Question: at which biaxial strain in the (001) plane does the volume per atom of PtSi (Pnma) reach 14.742 Å³, within 0.030 Å³? Answered with r2SCAN calculations in VASP. Runs are limited to -3.6, -2.4, -1.2 and 0 %.

Initial setting 0 % gives 15.095 Å³.

So far the result is too high. Because stretching a crystal usually gives it more volume, the search moves to -1.2 %. The result there is 14.903 Å³.

On a straight line through the last two runs, the target falls at about -2.2 %. The run at -2.4 %, closest to that, gives 14.722 Å³.

That lies close enough to the target of 14.742 Å³, and the search stops here after three runs.